Searching among crystals with the fluorite structure for a wanted minimum direct gap

Using optB88-vdW in SIESTA, we calculate the minimum direct gap of 9 crystals with the fluorite structure one by one until a value of 3.7 eV, within 0.1 eV, turns up.

The table below lists the mean nearest-neighbour distance for each candidate, taken from earlier calculations.

```
candidate,mean nearest-neighbour distance (Å)
SrF2,2.53
PbF2,2.59
HgF2,2.43
CdF2,2.36
PbCl2,3.05
ZrO2,2.22
BaCl2,3.17
CaCl2,2.90
SrCl2,3.03
```

Earlier results for crystals with the fluorite structure show that those with a larger mean nearest-neighbour distance mostly have a larger minimum direct gap. We use this to guide the choice.

For BaCl2, the first crystal calculated, the minimum direct gap is 5.7 eV. The last value is too high. A smaller mean nearest-neighbour distance points to CaCl2, at 2.90 Å, which gives 5.1 eV. Following a straight line through the last two points, we look for a mean nearest-neighbour distance near 2.27 Å. That leads to ZrO2 (2.22 Å), with a result of 3.7 eV. This crystal meets the target, and the search ends after three runs.